A search of crystals of space group P6/mmm for a target shear modulus

Here we search 12 crystals of space group P6/mmm for one with a shear modulus of 77.0 GPa, accepting a deviation of 8.0 GPa. The calculations, made one candidate at a time, use r2SCAN in the unnamed code.

For each candidate, the volume per atom is known from earlier calculations and is shown below.

| candidate | volume per atom (Å³) |
|---|---|
| LiPt5 | 17.509 |
| HfB2 | 9.882 |
| ThAg2 | 22.875 |
| TaSi2 | 14.472 |
| Hf | 22.053 |
| MgB2 | 9.549 |
| CdRe3Ge2 | 17.873 |
| LiMgC12 | 8.577 |
| NbSi2 | 14.546 |
| LaAg3B2 | 16.049 |
| TiB2 | 8.511 |
| CaCu5 | 14.724 |

Among crystals of space group P6/mmm, a larger volume per atom has mostly gone together with a lower shear modulus in earlier results. This helps us decide which candidate to try next.

1. Our starting candidate is TiB2, whose shear modulus is found to be 268.7 GPa.
2. Because this is too high, the next run is for ThAg2, a crystal with a larger volume per atom (22.875 Å³). It yields 37.0 GPa.
3. From a straight line through the last two results we estimate a volume per atom of about 20.395 Å³. The best match among the remaining crystals is Hf (22.053 Å³), for which we find 69.6 GPa.

This is the crystal we were looking for, and the search ends here after three runs.